## Searching crystals that contain lutetium for a chosen band gap

Task: among 10 crystals that contain lutetium, find one whose band gap is 4.198 eV, within 0.100 eV. The band gap comes from r2SCAN calculations in VASP 6.6.1, done one at a time. Relaxation of the structures was done earlier, using PBEsol. For each candidate, the mean atomic mass is already available:

\begin{tabular}{lrr}
\hline
candidate & structure & mean atomic mass (u) \\
\hline
Lu6AlGaC2 & P4/mmm & 117.05 \\
LuScNi2Sb2 & R3m & 96.81 \\
Lu4CdPt & F-43m & 167.90 \\
LuNi2B2C & I4/mmm & 54.33 \\
LuAlGa2S6 & R3 & 53.38 \\
Lu2ScAlO6 & I4/m & 51.79 \\
La4LuSc3Si4 & C2/m & 81.48 \\
Lu3YS3O3 & Pm & 75.80 \\
LuFe2 & cubic Laves & 95.55 \\
LuNbO4 & P2\_1 & 55.31 \\
\hline
\end{tabular}

Earlier results for crystals that contain lutetium show that those with a higher mean atomic mass mostly have a smaller band gap. This guides the choice of the next candidate.

The first candidate is Lu3YS3O3. Its band gap comes out as 2.567 eV.

Too low. The search moves to a lower mean atomic mass and takes LuAlGa2S6 (53.38 u). Its result is 1.719 eV.

The rule of thumb fails for LuAlGa2S6, whose result moved away from the target. The mean atomic mass is only part of the picture. The search goes on. Since the value is too low, Lu2ScAlO6 is chosen next for its lower mean atomic mass, 51.79 u. It gives 4.155 eV.

That matches the target of 4.198 eV, so this is the crystal sought. The search stops here.